For CuO (Cmce), the biaxial strain in the (001) plane is sought at which the in-plane stress equals 2.0 GPa to within 0.4 GPa. The runs are done with rev-vdW-DF2 in VASP 6.6.1. The available settings are limited to -2.4, -1.2, +1.2 and +2.4 %.

At -2.4 %, the first result is -4.6 GPa. So far the value was too low. The next setting, -1.2 %, lies on the side indicated by the fact that more stretching needs more tensile stress. Its result was -2.3 GPa. A straight line through the last two runs reaches the target at about +1.0 %. The nearest available setting, +1.2 %, gives 2.1 GPa. This lies within the tolerance of the target, so the search ends.